Locating a crystal with a specified transverse speed of sound among crystals that contain cadmium

This search aimed to find, among 12 crystals that contain cadmium, one whose transverse speed of sound came within 0.1 km/s of 3.6 km/s. Each candidate was calculated in turn with MACE-MPA-0 using MACE.

For all candidates, the mean atomic mass had already been established. It is listed below.

| candidate | structure | mean atomic mass (u) |
|---|---|---|
| Cd2SnO4 | spinel | 58 |
| Zn3CdO4 | R3m | 47 |
| Cd2AgAuSb2 | R3m | 129 |
| Cd2Bi2O7 | Fd-3m | 69 |
| CdPb2Se3 | P-3m1 | 127 |
| Cd2SiSnO6 | Fm-3m | 47 |
| CdSiH2O4 | Pm | 26 |
| MgZn2CdSi2O8 | C2/m | 32 |
| Eu3CdO4 | Pm-3m | 79 |
| CdSiTeC | P3m1 | 70 |
| Mg3CdO4 | Pm-3m | 31 |
| GaCd2AgSe2S2 | Fmm2 | 78 |

In selecting candidates, I relied on the trend found earlier for crystals that contain cadmium: those with a higher mean atomic mass mostly showed a lower transverse speed of sound.

First, Mg3CdO4 was calculated, with a result of 4.1 km/s. To bring the value down, the search moved to a higher mean atomic mass: Zn3CdO4, with 47 u, gave 2.4 km/s. A straight line through the last two results placed the target at a mean atomic mass of about 36 u. Of the remaining candidates, MgZn2CdSi2O8 came nearest, with 32 u, and gave 3.6 km/s. This crystal therefore matched the target of 3.6 km/s, and the search was complete after three runs.